**Search over pressure for a target minimum direct gap in ZrHf2O6 (P-3m1)**

We run VASP 6.6.1 with PBEsol at several values of the pressure until the minimum direct gap of ZrHf2O6 (P-3m1) lies within 0.005 eV of 3.721 eV. Runs are possible only at 0, 2.5, 5 and 10 GPa, and the search therefore stays within this set.

We begin with a run at 0 GPa. It gives 3.663 eV.

With the first setting at the edge of the range and its value too low, the search has only one direction to go. It proceeds to 5 GPa, which gives 3.719 eV.

The value falls within the tolerance. We stop the search.